For GaAgO2 (R-3m), the lattice parameter c is to be brought to 18.63 Å, within 0.01 Å, by choosing the share of Ga replaced by Al. Calculations with WC in SIESTA at different settings settle the question. Calculations are available only at 0, 25, 50, 75 and 100 %, so the answer has to be chosen from among these settings.

We begin at 100 % and obtain 18.36 Å.

We started at one end of the available settings, and the value there is too low. Only the settings on the opposite side can help, so the next run uses 50 % and yields 18.49 Å.

Since the last step helped without reaching the target, we continue in the same direction to 0 %. The result is 18.63 Å.

This is within the tolerance, so the search ends here after three runs.